Selection of a crystal with a target volume per atom from crystals that contain lanthanum

Among 12 crystals that contain lanthanum, the one with a volume per atom of 18.141 Å³, within 0.600 Å³, is sought. The volume per atom is calculated with r2SCAN in VASP 6.6.1 for one candidate at a time.

The following table gives the known mean atomic mass of every candidate.

| candidate | mean atomic mass (u) |
|---|---|
| LaYAl2O6 (P-3m1) | 37.78 |
| LaYRh2As2 (Imm2) | 97.25 |
| LaCoSi2 (Cmcm) | 63.50 |
| LaLuTi2O6 (I-42m) | 50.56 |
| LaYCu2Te2O2 (P4mm) | 80.26 |
| BaLaTiFeO6 (F-43m) | 47.59 |
| KLaSiS4 (P2_1/m) | 47.76 |
| LaPb3 (Cu3Au type) | 190.13 |
| LaYAl2O6 (Pmma) | 37.78 |
| LaGaNi4 (P-6m2) | 73.90 |
| Ba2LaTlCu2O7 (Pmm2) | 65.93 |
| KLaZrSnO6 (P-42c) | 48.39 |

In earlier results for crystals that contain lanthanum, the volume per atom is mostly larger when the mean atomic mass is higher. The selection of candidates is based on this. The calculation of LaLuTi2O6 is carried out first and gives 11.705 Å³. The last result falls short of the target. A candidate with a higher mean atomic mass is therefore calculated: LaYRh2As2 (97.25 u), which yields 20.979 Å³. From the last two results, a linear estimate points to a mean atomic mass of roughly 82.96 u. Among those left, LaYCu2Te2O2 is closest with 80.26 u. It returns 19.549 Å³. A linear estimate from the last two results places the target near a mean atomic mass of 63.53 u. The closest remaining candidate is LaCoSi2, at 63.50 u, which yields 17.884 Å³. This is within the tolerance around the target of 18.141 Å³, so this crystal is the one sought. The search is ended after four runs.